We have 10 crystals that contain tin. We look for one with an effective electron mass of 0.283 mₑ, within 0.020 mₑ. Each candidate is calculated separately with TASK, using GPAW. The crystal structures were relaxed beforehand with PBEsol. Each candidate's band gap is known from earlier calculations and is shown in the table.

```
candidate,structure,band gap (eV)
HfSi2SnO8,Immm,4.3
ZnCdSn2O6,R3,2.8
ZrSnO3,P4mm,2.4
Li8SnO6,R-3,5.8
HfZn2SnO6,R3,4.4
Zr2HfSnO8,I-42m,5.2
BaSn2PbO6,Imm2,2.6
Ge5SnN8,I-4,2.4
SnSiO4,Cmmm,3.9
MgZnSn2O6,R3,3.6
```

What do earlier results tell us? For crystals that contain tin, the effective electron mass is mostly larger when the band gap is larger. We pick candidates with this in mind.

1. We start with ZnCdSn2O6. The result is 0.252 mₑ.
2. We are too low. A crystal with a larger band gap should help. SnSiO4 has 3.9 eV and gives 0.333 mₑ.
3. The last two results define a straight line. On it, the target falls at a band gap of about 3.2 eV. MgZnSn2O6 comes closest, with 3.6 eV, and gives 0.315 mₑ.

The results so far and the search rule place the wanted band gap between 2.8 eV and 3.6 eV. None of the untried candidates has a band gap in that range. The closest result was that of ZnCdSn2O6, at 0.252 mₑ. The search ends here after three runs.